We search 15 crystals of space group P3m1 for a mean nearest-neighbour distance of 2.63 Å, within 0.02 Å, calculating one candidate at a time with PBEsol in VASP.

The table below gives the known mean atomic mass of every candidate.

| candidate | mean atomic mass (u) |
|---|---|
| Zn2Hg2As2BrCl | 99.6 |
| Si5SnPbC5 | 43.9 |
| Mn5Co9 | 57.5 |
| BeHg2Te3 | 132.2 |
| AuBiSe2 | 141.0 |
| GaIn4As3N8 | 54.1 |
| Al2GaAsP2 | 43.4 |
| Al3NiPt | 66.9 |
| ZnCdSe2 | 83.9 |
| Al2AsP | 40.0 |
| Ga3In3Sb2P4 | 76.8 |
| ZrTaWC3 | 82.0 |
| ZrHfWC3 | 81.6 |
| Ga3InB2P6 | 44.3 |
| SrMgCuP2 | 47.5 |

Among crystals of space group P3m1, a higher mean atomic mass has mostly gone with a larger mean nearest-neighbour distance in earlier results, and the search uses this as a guide.

The search begins with GaIn4As3N8. Its mean nearest-neighbour distance is 2.04 Å.

Being below the target, this calls for a higher mean atomic mass. AuBiSe2, at 141.0 u, gives 2.70 Å.

A straight line through the last two results puts the target at a mean atomic mass of about 131.8 u. Of the remaining candidates, BeHg2Te3 comes nearest (132.2 u) and gives 2.62 Å.

This meets the target: BeHg2Te3, at 2.62 Å.